# Control of the strain normal to the plane of MgHgS2 (P-4m2) through the biaxial strain in the (001) plane

Calculations with VASP at the PBEsol level were used to find the biaxial strain in the (001) plane for which the strain normal to the plane of MgHgS2 (P-4m2) lies within 0.3 % of -1.8 %. I could run the calculations only at the following settings: -2, -1, +1 and +2 %.

A first run at -1 % resulted in 1.6 %. It is known that a crystal that is stretched in a plane usually gets thinner across it. Because the current value was too high, this pointed to +2 % as the next setting, and the run there gave -3.3 %. A straight line through the last two runs reaches the target at about +1.1 %. The nearest available setting is +1 %, and it gave -1.6 %. This falls within the tolerance, and the search was complete.